Among 13 crystals that contain tin, the one with a band gap of 1.970 eV, within 0.200 eV, was sought. The band gap was calculated for one candidate at a time with G0W0@r2SCAN in VASP 6.6.1. Relaxation of the crystal structures had been carried out with HSE06 before these calculations.

The mean atomic mass of each candidate is already known and is listed below.

| candidate | mean atomic mass (u) |
|---|---|
| Cd4SiSnO8 (P2/m) | 52 |
| ZrSnO4 (P-4m2) | 46 |
| Li8TiSnO8 (Amm2) | 19 |
| ZrSn3O8 (Immm) | 48 |
| SnO2 (rutile) | 50 |
| SnS (Pnma) | 75 |
| CdCu2SnSe2S2 (Amm2) | 73 |
| Li8SiSnO8 (Amm2) | 18 |
| Li8GeSnO8 (Amm2) | 21 |
| SiSn (P6_3mc) | 73 |
| ZrSnO4 (Pmmn) | 46 |
| Si5SnN8 (Pm) | 27 |
| SnO2 (P4_2/nmc) | 50 |

In the search, use was made of the tendency, seen in earlier results for crystals that contain tin, of a higher mean atomic mass to go mostly with a smaller band gap.

The search was begun with SnO2 (rutile), for which 3.112 eV was obtained. As the value exceeded the target, Cd4SiSnO8, whose mean atomic mass is higher at 52 u, was calculated next and gave 1.953 eV. Since the result corresponds to the target of 1.970 eV, this crystal was taken as the one sought.